# Which value of the pressure brings OsTcO6 (P4/mmm) to the wanted lattice parameter a

I wanted to find the pressure at which OsTcO6 (P4/mmm) has a lattice parameter a of 5.249 Å (tolerance 0.005 Å), so I ran VASP with PBEsol at several settings. Of all the settings, only 0, 4, 8 and 16 GPa are open to me for runs.

I started at 0 GPa and got 5.279 Å.

The value so far was too high. Since pressure usually shortens the lattice parameters, I knew which side to go to, and the next run at 4 GPa gave 5.251 Å.

This meets the target of 5.249 Å within the tolerance, and I ended the search after two runs.